# Tuning the density of CsSnBr3 (cubic perovskite) through the biaxial strain in the (111) plane

The question is at what biaxial strain in the (111) plane the density of CsSnBr3 (cubic perovskite) equals 4.33 g/cm³, give or take 0.01 g/cm³. Each run is a PBEsol calculation in VASP. Calculations can be done at -1.2, 0, +1.2 and +2.4 % and at no other setting.

The search begins at 0 %, with a result of 4.28 g/cm³. So far the result is too low. We know that stretching a crystal usually lowers its density. That points to -1.2 %, which gives 4.32 g/cm³. Good enough. The search is finished.